Of 11 crystals of three elements, I want the one whose minimum direct gap is 5.38 eV, within 0.10 eV. Calculations with revPBE+D3 in SIESTA 5.4.2 are done for one candidate at a time.

Each candidate's mean atomic mass is already available and appears in the table below.

| candidate | mean atomic mass (u) |
|---|---|
| Ga2TeSe (R3m) | 86.50 |
| Li2CO3 (P6_3/m) | 12.31 |
| Zn3CdTe4 (Pm) | 102.37 |
| MgZnO2 (P3m1) | 30.42 |
| ZnCdTe2 (P-4m2) | 108.25 |
| Li2AuCl3 (Cmcm) | 52.87 |
| Zn3CdS4 (Pm) | 54.60 |
| Al2InAs3 (P3m1) | 65.59 |
| Ga7As2P5 (R3m) | 56.63 |
| Al4GeO8 (C2/m) | 23.73 |
| CsSbF6 (R-3) | 46.08 |

The choice is guided by earlier results for crystals of three elements. In these, crystals with a higher mean atomic mass mostly have a smaller minimum direct gap. Starting with CsSbF6, the minimum direct gap is 4.51 eV. Below target. The next choice is MgZnO2, with a lower mean atomic mass of 30.42 u, giving 1.95 eV. The result for MgZnO2 goes against the guide, so mean atomic mass cannot be the only factor. The search continues from here. Since the value is too low, a lower mean atomic mass is needed. Li2CO3 has 12.31 u and gives 5.42 eV. The search is complete after three runs, since this crystal is the one that was looked for.